# Screening of sheets that contain selenium for a target density of states near the Fermi level

Calculations with PBE+D3(BJ) in VASP 6.6.1 were performed for one candidate at a time, to identify which of 10 sheets that contain selenium has a density of states near the Fermi level of 0.51 states/eV per atom within 0.01 states/eV per atom. The mean nearest-neighbour distance of each candidate, taken from earlier calculations, is listed below.

| candidate | form | mean nearest-neighbour distance (Å) |
|---|---|---|
| ZrPtTe2Se2 | 2 layers | 2.62 |
| TiSeS | 3 layers | 2.47 |
| VSnSe4 | 2 layers | 2.53 |
| Zn2Sn2Te3Se3 | single layer | 2.60 |
| ScNbSe2S2 | 2 layers | 2.52 |
| Al2In2Te3Se3 | single layer | 2.60 |
| VSnSe3S | single layer | 2.47 |
| Mn4TeSe3 | single layer | 2.39 |
| Hf2TaSeS5 | 2 layers | 2.51 |
| Hf2TeSe2S | single layer | 2.63 |

Within sheets that contain selenium, earlier results link a larger mean nearest-neighbour distance to a lower density of states near the Fermi level in most cases. The candidates were chosen on this basis.

The calculation for Al2In2Te3Se3, taken first, yields 0.08 states/eV per atom. The value lies below the target. Mn4TeSe3, whose mean nearest-neighbour distance is smaller at 2.39 Å, was calculated next and gives 0.51 states/eV per atom. With 0.51 states/eV per atom, Mn4TeSe3 satisfies the target of 0.51 states/eV per atom. In total, two runs were made.